A minimum direct gap of 1.18 eV, within 0.03 eV, was sought among 10 sheets that contain selenium by calculating one candidate at a time with r2SCAN+D3(BJ) in VASP 6.6.1. For each candidate, the mean nearest-neighbour distance is known from previous calculations and is shown in the table below.

\begin{tabular}{lrr}
\hline
candidate & form & mean nearest-neighbour distance (Å) \\
\hline
ScSbSe3 & single layer & 2.7213 \\
ZrHf2Se6 & single layer & 2.6677 \\
WSeS & 4 layers & 2.4499 \\
SnSe2 & parallel, Se over Sn & 2.7114 \\
PtSnSe2S2 & 3 layers & 2.4664 \\
AlSe & single layer & 2.4475 \\
Sb2Te2Se & 3 layers & 2.9500 \\
Bi2Te2Se & parallel, Te over Se & 3.0162 \\
Sb2TeSe2 & parallel, Se over Se & 2.8689 \\
HfPt3Se5S3 & 2 layers & 2.4602 \\
\hline
\end{tabular}

For sheets that contain selenium, earlier results indicate that the minimum direct gap is mostly smaller where the mean nearest-neighbour distance is larger. This was taken into account when the candidates were chosen. The first candidate is AlSe, whose minimum direct gap was calculated as 3.04 eV. As the value exceeded the target, Bi2Te2Se, whose mean nearest-neighbour distance is larger at 3.0162 Å, was calculated next and gave 0.95 eV. A straight line through the last two results places the target at a mean nearest-neighbour distance of about 2.9536 Å. Of the remaining candidates, Sb2Te2Se comes nearest (2.9500 Å), and it gave 0.17 eV. For Sb2Te2Se, the value departed from the target, showing that the mean nearest-neighbour distance is not all that matters. The search went on. A crystal with a smaller mean nearest-neighbour distance was needed after this low value, and SnSe2, at 2.7114 Å, was calculated, giving 1.19 eV. The result matches the target of 1.18 eV, and the search among the crystals was ended.